The share of La replaced by Y at which the reflectance at 589 nm of LaLuO3 (Pnma) reaches 13.2 %, within 0.1 %, is determined from r2SCAN calculations performed with VASP 6.6.1. The crystal structures were not relaxed in these calculations but taken from a prior relaxation with PBEsol. Only the settings 0, 50, 75 and 100 % were accessible to the calculations.

A value of 12.8 % results from the initial calculation at 50 %. The result is too low. Since a single run does not indicate which direction to take, a further calculation at 0 % is made, yielding 13.2 %. With this value, the target of 13.2 % is reached within the tolerance after two runs, and the search was stopped.